Our target is a formation energy of -0.475 eV/atom, within 0.070 eV/atom, among 11 crystals of four elements. The formation energy is calculated one crystal at a time with PBEsol in Quantum ESPRESSO. For each candidate we already know the mean atomic mass, shown in the table below.

```json
[
  {"candidate": "LiLa2TaO6 (P2_1/c)", "mean atomic mass (u)": 56},
  {"candidate": "YSc2GaN4 (Imm2)", "mean atomic mass (u)": 38},
  {"candidate": "NbPtSiP (P4/nmm)", "mean atomic mass (u)": 87},
  {"candidate": "Ti3Ni3Si2B (P-62m)", "mean atomic mass (u)": 43},
  {"candidate": "Al2Ga5As6P (R3m)", "mean atomic mass (u)": 63},
  {"candidate": "La2AlGaNi8 (P-6m2)", "mean atomic mass (u)": 70},
  {"candidate": "KNb2BiO6 (I-42m)", "mean atomic mass (u)": 53},
  {"candidate": "CoNi2PdGe4 (Pm)", "mean atomic mass (u)": 72},
  {"candidate": "NiPtIr2Si4 (Amm2)", "mean atomic mass (u)": 94},
  {"candidate": "V2MoSnO8 (Immm)", "mean atomic mass (u)": 37},
  {"candidate": "GaAuTeSe (Cc)", "mean atomic mass (u)": 118}
]
```

The choice is guided by earlier results for crystals of four elements, in which those with a higher mean atomic mass mostly have a higher formation energy.

1. The first candidate, GaAuTeSe, comes out at -0.214 eV/atom.
2. Too high, so we move to a lower mean atomic mass and try NbPtSiP (87 u), which gives -0.484 eV/atom.

So this is the crystal we wanted, and the search ends here.